Which of 9 crystals of space group P-3m1 has a density of 2.1 g/cm³, within 0.2 g/cm³? I calculate the density with PBE in VASP, one candidate at a time.

For all candidates, the mean atomic mass is known in advance:

```
candidate  mean atomic mass (u)
Mg2CdO3                    34.8
ScTaN                      80.0
Sn2S3                      66.7
Mg4Se                      35.2
GaHgP2                     83.1
InCdS2                     72.8
Be2B3                      10.1
Mg3S2                      27.4
ZrAg2N2                    67.0
```

In earlier results for crystals of space group P-3m1, the density mostly rises with the mean atomic mass, so a higher mean atomic mass points to a higher density. I picked candidates on that basis.

For Mg2CdO3, the first candidate, I get 5.3 g/cm³. To bring the value down, I pick Be2B3, with a lower mean atomic mass (10.1 u), and get 2.1 g/cm³. So this crystal is the one I was looking for, found after two runs.